The task is to find, among 12 crystals that contain gallium, one with a bulk modulus of 281.93 GPa to within 6.00 GPa. I run MACE-MPA-0 in MACE for one candidate after another. The mean nearest-neighbour distance of each candidate is known from earlier calculations and is listed below.

| candidate | structure | mean nearest-neighbour distance (Å) |
|---|---|---|
| Ga3In2N5 | R-3m | 2.192 |
| GaIn5Sb3As3 | Cm | 2.704 |
| GaCuHg2Se3S | Cc | 2.453 |
| TaNbGa2O8 | I-42d | 1.989 |
| Gd2AlGaO6 | C2/m | 2.020 |
| AlGaB4N6 | Pm | 1.594 |
| ZnAlGa3CdO8 | Cm | 1.926 |
| AlGa2P3 | Imm2 | 2.380 |
| Al2Ga2GeSb2Te | C2 | 2.558 |
| GaCuW2O8 | P2 | 1.925 |
| Al3Ga2AsP4 | Imm2 | 2.390 |
| Na2GaInS4 | I-4 | 2.452 |

Earlier results for crystals that contain gallium show that those with a larger mean nearest-neighbour distance mostly have a smaller value of bulk modulus. I use this to choose the next candidate. First I calculate TaNbGa2O8 and get 170.47 GPa. The result is below the target. Next is AlGaB4N6, with a smaller mean nearest-neighbour distance of 1.594 Å, which gives 278.93 GPa. The result lies within the tolerance, so this crystal is the one sought.